Among 13 crystals that contain germanium, we look for one whose shear modulus comes to 70.6 GPa within 4.0 GPa, calculating the shear modulus with PBEsol in VASP for one candidate after another.

For each of the candidates, the volume per atom has been determined in previous calculations. The values are as follows.

| candidate | structure | volume per atom (Å³) |
|---|---|---|
| SiGe2PbO8 | Cmmm | 10.1 |
| BaScGeH | P-6m2 | 21.9 |
| Li2MoGeO6 | R-3 | 9.5 |
| Ge3Se2S | P-3m1 | 20.7 |
| In4GeBi2Te | I-42m | 35.0 |
| Rb2GeF6 | P-3m1 | 15.7 |
| Mg3SiGe2P3N3 | P31m | 16.4 |
| HfSi2GeO8 | Pmmm | 9.5 |
| CdGeAs2 | I-42d | 25.1 |
| TaNbGe | P3m1 | 17.7 |
| Ti4Ni4SiGe3 | P-43m | 14.4 |
| MgGeN2 | P3m1 | 12.0 |
| Ni2SiGe | Pmm2 | 12.1 |

Earlier results for crystals that contain germanium show that those with a larger volume per atom mostly have a lower shear modulus. This guides the choice among the candidates.

1. Taking TaNbGe as the first candidate, we obtain a shear modulus of 38.2 GPa.
2. This is too low, so a crystal with a smaller volume per atom comes next: MgGeN2, whose volume per atom is 12.0 Å³. It gives 71.8 GPa.

MgGeN2 meets the target with 71.8 GPa, after two runs in all.